We searched for the biaxial strain in the (0001) plane that brings the volume per atom of AlGaCu2O4 (P-3m1) to 10.095 Å³ within 0.030 Å³, calculating each setting with PBEsol in VASP 6.6.1. Calculations are available only at -3, -2, -1 and 0 %, so the answer is limited to these settings.

The search began at 0 %, where the value is 10.433 Å³.

The value so far is too high, and since stretching a crystal usually gives it more volume, the next run moved to -2 %, which gave 10.095 Å³. The target, 10.095 Å³, is thus reached within the tolerance after two runs, and the search ends.